The aim here is a density of 6.991 g/cm³ for Mn2AsP (Pmn2_1), accurate to 0.030 g/cm³, and the setting to vary is the biaxial strain in the (001) plane. All runs use PBEsol in Quantum ESPRESSO. We should keep in mind that runs can only be made at the following settings: -3, -1.5, 0, +1.5 and +3 %.

A first run at 0 % yields 7.125 g/cm³. The value so far is too high. Since stretching a crystal usually lowers its density, the next setting should lie on the side this indicates, and so we take +1.5 %, which gives 6.994 g/cm³. With this the target of 6.991 g/cm³ is reached within the tolerance, and the search ends after two runs.